We look for the thickness of a film with (110) faces that brings the density of states near the Fermi level of Mo (bcc) to 0.801 states/eV per atom, within 0.006 states/eV per atom, calculating each setting with PBE in GPAW. Only the settings 6.7, 11.2, 15.7 and 20.1 Å are available, so the search is limited to these values.

We start at 11.2 Å and get 0.844 states/eV per atom.

Since the value is too high and one run cannot tell the direction, we also run at 15.7 Å. The result is 0.798 states/eV per atom. The value lies within the tolerance of the target, so no further runs are needed.